Question: at which pressure does the lattice parameter a of Al2O3 (R-3c) reach 4.7647 Å, within 0.0020 Å? We answer this with PBE+D3 calculations in CP2K. The list of possible settings is fixed: 0, 1.5, 3 and 6 GPa. Runs at other settings are not possible.

Starting point: 1.5 GPa. This gives 4.7748 Å. The last result is too high. The relevant physics is that pressure usually shortens the lattice parameters. 3 GPa lies on the side this suggests. Its result is 4.7652 Å. This value is close enough to the target of 4.7647 Å. The search took two runs.